# Screening lead-doped crystals for a desired substitution energy

This section searches 11 lead-doped crystals for one whose substitution energy equals 5.475 eV, allowing a deviation of 0.300 eV. Each candidate is calculated separately in the unnamed plane-wave code with r2SCAN.

Earlier calculations provide the distance to the site's neighbours for every candidate. These values are collected below.

```
candidate,crystal structure,defect,mean distance to neighbours (Å)
InNi3Sn2,P6/mmm,"Pb-doped, cell of 36 atoms",2.6643
Zn3Al2SnO8,Cm,"Pb-doped, cell of 28 atoms",2.1907
TaNb2C3,Immm,"Pb-doped, +2% biaxial strain in the (001) plane, cell of 30 atoms",2.3518
ZrHf3Mo2N6,R3,"Pb-doped, cell of 48 atoms",2.5687
ZrTi4N5,C2/m,"Pb-doped, cell of 30 atoms",2.3731
Li2NbBiO6,R3,"Pb-doped, cell of 70 atoms",2.2750
Sc6In2CN,Fm-3m,"Pb-doped, cell of 40 atoms",3.2017
Cu3PSe4,Pmn2_1,"Pb-doped, cell of 32 atoms",2.9254
BaZnPdSb2,P4/nmm,"Pb-doped, cell of 30 atoms",2.8270
Sr2NbAlO6,Fm-3m,"Pb-doped, cell of 40 atoms",2.1767
BaCu2O2,I4_1/amd,"Pb-doped, cell of 30 atoms",2.4385
```

For lead-doped crystals, previous results suggest that the distance to the site's neighbours and the substitution energy tend to move in opposite directions: those with a larger distance to the site's neighbours mostly have a lower substitution energy. This serves as a guide in the present search.

Starting with Pb-doped TaNb2C3, the calculated substitution energy is 7.583 eV. The result is above the target, which points to a crystal with a larger distance to the site's neighbours. For Pb-doped ZrHf3Mo2N6, with a distance to the site's neighbours of 2.5687 Å, the value obtained is 5.606 eV. This crystal is therefore the one that was sought, and the search ends after two runs.